Runs with PBEsol in GPAW 26.7.0 determine the biaxial strain in the (001) plane at which ZrHfO4 (P2_1) has a minimum direct gap of 3.767 eV, within 0.007 eV. Runs are possible at -3.6, -2.4, -1.2 and 0 % only.

The search begins at 0 %, which yields 3.744 eV.
The opening run takes the outermost setting and falls short of the target. No setting lies further out, so the next candidate is −1.2 %. It gives 3.762 eV.
This meets the target of 3.767 eV within the tolerance, so no further run follows.